We searched among 15 crystals of four elements for one with a mean nearest-neighbour distance of 2.64 Å, within 0.03 Å, calculating the mean nearest-neighbour distance of one candidate at a time with optB88-vdW in CP2K. The mean atomic mass of each candidate was already known and was listed in the table below.

| candidate | mean atomic mass (u) |
|---|---|
| TaWCN (P3m1) | 97.7 |
| K2NaScF6 (Fm-3m) | 26.0 |
| HfSn3Se4S4 (Cm) | 81.6 |
| TiNbMoN3 (Amm2) | 46.5 |
| TiAlWC (P-3m1) | 67.7 |
| Cd4TeSeS2 (P4mm) | 90.0 |
| ZrSi5Ge4C2 (Pm) | 45.5 |
| Ta2NbReS8 (P3m1) | 74.8 |
| Cs2PtCl3F3 (Fmm2) | 69.4 |
| ZnHgPb6Se8 (P2/m) | 133.8 |
| Cd6Te3Se2S (P3m1) | 103.9 |
| Si2GeSnC2 (Cm) | 45.3 |
| CsLuCdSe3 (Cmcm) | 109.5 |
| TaWAs2Cl2 (P-6m2) | 97.6 |
| TiVCN (R3m) | 31.2 |

Among crystals of four elements, earlier results showed that the mean nearest-neighbour distance was mostly larger where the mean atomic mass was higher. The search followed this trend.

1. For the first candidate, Cd4TeSeS2, the calculation gave 2.68 Å.
2. Being too high, the result led to the choice of Ta2NbReS8, a crystal with a lower mean atomic mass of 74.8 u, which yielded 2.47 Å.
3. The linear estimate from the last two runs was a mean atomic mass of about 87.1 u. Among the crystals left, HfSn3Se4S4, at 81.6 u, was nearest, and its calculation gave 2.64 Å.

The value was close enough to 2.64 Å, and the search stopped with this crystal.